Which biaxial strain in its plane puts the electron affinity of AgF (single layer) at 5.24 eV, within 0.03 eV? Calculations with r2SCAN in VASP settle it. Runs are only available at -2, -1, 0, +1 and +2 %.

A first run at 0 % gives 5.43 eV. Too high, but one run can't show which way to move. A second run at +1 %: 5.24 eV. Close enough to 5.24 eV, so that ends the search after two runs.